At what pressure does WC (WC type) reach a c-axis Drude plasma energy of 3.175 eV, to within 0.006 eV? I run PBE calculations in Quantum ESPRESSO 7.5 to answer that. Keep in mind that the setup allows 0, 4, 8 and 12 GPa and nothing else.

My first run is at 4 GPa. It gives 3.134 eV. Too low so far, and one point does not show which way to move. A second run at 8 GPa gives 3.175 eV. This lies within the tolerance, so I stop the search.